In this exercise we ask at which biaxial strain in the (11-20) plane the mean nearest-neighbour distance of Al2AsP (R3m) reaches 2.4091 Å, within 0.0010 Å. We answer the question with GFN1-xTB calculations in tblite. Only 0, +0.75, +1.5 and +2.25 % are available as settings for the runs, and any answer must be chosen from among them.

A first run at +1.5 % gives a value of 2.4013 Å. Our current result is too low, and we know that stretching a crystal usually moves its atoms apart. This tells us which side of the range to search, and the next run, with +2.25 %, gives 2.4089 Å. This result is within the tolerance, which completes the search.